This section shows how the pressure needed for a volume per atom of 43.974 Å³ in K3Sb (P6_3/mmc) can be found by calculation. We accept a deviation of 0.400 Å³ and use vdW-DF2 in SIESTA. It should be kept in mind that runs are possible at 0, 1, 2 and 4 GPa and at no other settings.

Our starting point is 1 GPa, which gives 41.542 Å³. The value so far is too low. We know that pressure lowers the volume per atom, so the next setting to try is 0 GPa. It gives 44.229 Å³. At 0 GPa we obtain 44.229 Å³, which is within the tolerance. The search is complete after two runs. Interpolating between the calculated points, we expect exactly 43.974 Å³ at about 0.09 GPa.